Finding the biaxial strain in the (0001) plane at which AlFeBi2O6 (R-3) reaches a target strain normal to the plane

The aim is the biaxial strain in the (0001) plane that brings the strain normal to the plane of AlFeBi2O6 (R-3) to -0.464 %, within 0.090 %. Calculations with PBE in VASP answer this. Calculations are available only at -2, -1, +1 and +2 %.

The first run, at -1 %, gives 0.498 %.

The current value is too high, and a crystal that is stretched in a plane usually gets thinner across it. Accordingly, +1 % is tried next and yields -0.460 %. The result matches the target of -0.464 % within tolerance, and no further runs are needed.